# Control of in-plane stress in ZrTi2Pb3O9 (Pmm2) by biaxial strain in the (100) plane

At what biaxial strain in the (100) plane does the in-plane stress of ZrTi2Pb3O9 (Pmm2) reach -1.744 GPa, within 0.400 GPa? Calculations with r2SCAN in VASP 6.6.1 are used to answer this. Calculations are available only at -2, -1, +1 and +2 %.

We start at +2 %, which gives 3.038 GPa.

It is known that more stretching needs more tensile stress. With the value so far too high, the search moves to -1 %, which yields -1.908 GPa. This meets the target of -1.744 GPa within the tolerance, and no further runs are needed.